Find, with PET-MAD-S 1.6 in UPET, the biaxial strain in the (110) plane that gives Co3S4 (Fd-3m) a mean nearest-neighbour distance of 2.1561 Å within 0.0010 Å. The calculations can be run at -1.5, -0.75, 0, +0.75 and +1.5 % and at no other setting.

A first run at −0.75 % yields 2.1448 Å.

The value is too low. Since stretching a crystal usually moves its atoms apart, the next setting is +0.75 %, which gives 2.1566 Å.

This is within the tolerance of the target, so the search ends.